The task is to find which of 8 crystals that contain ruthenium reaches a product of resistivity and mean free path of 5.209 ×10⁻¹⁶ Ω m² ±0.200 ×10⁻¹⁶ Ω m². Candidates are run one by one with PBE in Quantum ESPRESSO 7.5.

Earlier calculations give the Fermi velocity of each candidate:

```
candidate,mean Fermi velocity (×10⁵ m/s)
IrRu (P-3m1),5.03
NbRuCN (P3m1),3.00
IrRu2 (Immm),5.64
IrRu (P4/mmm),6.67
AlNiAgRu (F-43m),2.55
AlAgRhRu (F-43m),2.81
Al2NiRu (Heusler),4.39
RhRu (P-3m1),4.33
```

For crystals that contain ruthenium, previous calculations show Fermi velocity and product of resistivity and mean free path mostly moving in opposite directions: a higher Fermi velocity, a smaller product of resistivity and mean free path. The choice follows from that.

I started with IrRu (P4/mmm). Its product of resistivity and mean free path comes out as 3.955 ×10⁻¹⁶ Ω m².

As the value fell short of the target, IrRu2, whose Fermi velocity is lower at 5.64 ×10⁵ m/s, was calculated next and gave 4.256 ×10⁻¹⁶ Ω m².

Fell short. Next, IrRu (P-3m1), whose Fermi velocity is lower at 5.03 ×10⁵ m/s, gives 5.253 ×10⁻¹⁶ Ω m².

That is the one, so no further candidates need to be checked.